Band gap across crystals that contain gallium and choice of a crystal with the wanted value

Using VASP with TASK, the band gap was computed candidate by candidate to find which of 10 crystals that contain gallium comes to 1.1 eV within 0.1 eV. The geometries used here come from an earlier relaxation with r2SCAN.

Below, the candidates are listed together with their mean atomic mass, which is known beforehand.

\begin{tabular}{lr}
\hline
candidate & mean atomic mass (u) \\
\hline
GaP (zinc blende) & 50 \\
AlGa2InAs4 (P3m1) & 73 \\
ZnAlGaO4 (R3m) & 32 \\
Al3GaSb3P (R3m) & 68 \\
ZnGa2GeN4 (I-42m) & 42 \\
GaBi (rock salt) & 139 \\
AlGa3Sb3P (Pmm2) & 79 \\
GaIn2Bi3 (I-4m2) & 154 \\
GaIn2As2P (I-4m2) & 80 \\
GaSnBO4 (Pnma) & 38 \\
\hline
\end{tabular}

The choice of candidates was guided by earlier results for crystals that contain gallium, in which those with a higher mean atomic mass mostly show a smaller band gap. The first candidate is GaP, with a calculated band gap of 2.4 eV. Too high. A crystal with a higher mean atomic mass is chosen, GaIn2As2P (80 u), and gives 1.1 eV. Because this result lies within the tolerance, this crystal is the one sought, identified after two runs.